# Finding a crystal with a set band gap among crystals that contain caesium

Which of 11 crystals that contain caesium has a band gap of 0.67 eV, within 0.10 eV? We calculate the band gap one candidate at a time with PBE in FLEUR.

The mean atomic masses of all candidates are available beforehand and listed here:

| candidate | structure | mean atomic mass (u) |
|---|---|---|
| Cs2Se | P2_1/c | 114.93 |
| CsLaCl4 | R-3m | 68.94 |
| CsAu | CsCl type | 164.94 |
| CsInTeSe | Fmmm | 113.58 |
| Cs2Mg2BiSb | P4mm | 107.53 |
| CsRb3Br2Cl2 | I4/mmm | 77.50 |
| Cs2TaNbS6 | Fm-3m | 73.20 |
| CsMnI3 | P6_3/mmc | 113.71 |
| CsNaSe | P4/nmm | 78.29 |
| CsLaHf2O6 | P4/mmm | 72.48 |
| CsNaS | P4/nmm | 62.65 |

For crystals that contain caesium, earlier results show that the band gap is mostly smaller where the mean atomic mass is higher. We let this guide the search.

First up is CsNaS, which gives 2.43 eV.

The last value is too high. A higher mean atomic mass points to Cs2Mg2BiSb, at 107.53 u, which gives 0.74 eV.

The result is close enough to 0.67 eV, so we have found the crystal we were after.